The task is to find, among 12 crystals of space group R3c, the one with a band gap of 1.34 eV within 0.20 eV. Calculations with r2SCAN in GPAW treat the candidates one by one. Before these calculations, a relaxation with PBEsol fixed the crystal structures. The candidates and their known mean atomic masses are as follows.

```
candidate  mean atomic mass (u)
LiTaS3                     56.8
ScAlO3                     24.0
LuGaO3                     58.5
GaInO3                     46.5
Ag3AsS3                    70.7
BiFeO3                     62.6
AlInSe3                    75.7
YScO3                      36.4
LiTaO3                     47.2
AlFeO3                     26.2
YInO3                      50.3
CdSnO3                     55.8
```

Earlier results for crystals of space group R3c show that those with a higher mean atomic mass mostly have a smaller band gap. This guides the choice of candidates. Starting with LiTaO3, the search obtains 4.24 eV. Too high. A candidate with a higher mean atomic mass follows, namely Ag3AsS3 at 70.7 u, and yields 1.09 eV. A linear estimate from the last two results places the target near a mean atomic mass of 68.8 u. The closest candidate left is BiFeO3, at 62.6 u, which yields 0.00 eV. The result for BiFeO3 moves away from the target, against the rule of thumb, so the mean atomic mass does not settle the matter alone. Since the value lies below the target, the search picks CdSnO3, whose mean atomic mass of 55.8 u is lower. It gives 1.43 eV. With this match, the search concludes after four runs.